### Finding the share of Hg replaced by Zn that gives Hg3SeS2 (Cm) a chosen volume per atom

We asked at which share of Hg replaced by Zn the volume per atom of Hg3SeS2 (Cm) reaches 23.4 Å³, to within 0.3 Å³, and answered this with Stillinger-Weber calculations in LAMMPS 22 Jul 2025. Runs could be performed only at 0, 33.3, 50, 83.3 and 100 %.

At 33.3 %, the first calculation yields 24.3 Å³.

This lies above the target. To learn in which direction the value changes, a second run was made at 83.3 %, giving 21.8 Å³.

Fitting a straight line to the last two points gives an estimate of about 51 %. The next run is at the nearest available setting, 50 %, and gives 23.4 Å³.

This is within the tolerance of the target, and the search ends here.